Calculations with G0W0@PBE in ABINIT are used to determine the pressure at which ZnS (zinc blende) attains a minimum direct gap of 3.12 eV, to within 0.02 eV. It should be said that the structures were not relaxed in these calculations but had been relaxed beforehand with PBE. The calculations, however, can be carried out only at the settings 0, 2, 4 and 6 GPa, and the answer must therefore be sought among these values.

At 6 GPa, the starting point, the result is 3.45 eV.

The search began at an end of the available settings, where the result proved too high. With every remaining option on the opposite side, the natural next step was 2 GPa, and it produced 3.23 eV.

Taking the last two results as lying on a straight line gives an estimate of about 0.0 GPa for the target. The closest setting available is 0 GPa, where the calculation gives 3.11 eV.

The value is within the tolerance, so the search stops at this point.